Which of the platinum vacancies meets a target defect formation energy

To find a defect formation energy of 1.72 eV, within 0.10 eV, among 10 platinum vacancies, we evaluate the candidates one at a time with PBE in CP2K. Previous calculations fix the maximum shift of a host atom of every candidate. The table below gathers these results.

| candidate | crystal structure | defect | max. shift of a host atom (Å) |
|---|---|---|---|
| SrPtAs | P6_3/mmc | Pt vacancy, cell of 23 atoms | 0.05 |
| ZrPtSi | Pnma | Pt vacancy, cell of 23 atoms | 0.11 |
| YPtBi | half-Heusler | Pt vacancy, cell of 23 atoms | 0.07 |
| PtS | P4_2/mmc | Pt vacancy, −0.75% biaxial strain in the (001) plane, cell of 31 atoms | 0.17 |
| PtSe2 | – | Pt vacancy, sheet, cell of 35 atoms | 0.65 |
| K2PtC2 | P-3m1 | Pt vacancy, cell of 29 atoms | 0.12 |
| BaPtSb | P-6m2 | Pt vacancy, cell of 23 atoms | 0.02 |
| Pt2TeSe3 | – | Pt vacancy (next to 3 Se and 3 Te), sheet, cell of 23 atoms | 1.18 |
| PdPtS4 | – | Pt vacancy, sheet, cell of 35 atoms | 1.14 |
| PtTe2 | CdI2 type | Pt vacancy, cell of 26 atoms | 0.06 |

The choice follows a trend from earlier results for platinum vacancies: those with a larger maximum shift of a host atom mostly have a higher defect formation energy.

1. We begin with the Pt vacancy in K2PtC2 and obtain 2.15 eV.
2. To bring the result down, the next candidate is the Pt vacancy in BaPtSb, whose maximum shift of a host atom of 0.02 Å is smaller. It gives 0.88 eV.
3. A straight line through the last two results puts the target at a maximum shift of a host atom of about 0.09 Å. Of the candidates left, the Pt vacancy in YPtBi comes nearest with 0.07 Å, and it gives 1.78 eV.

The search therefore ends with this crystal, after three runs.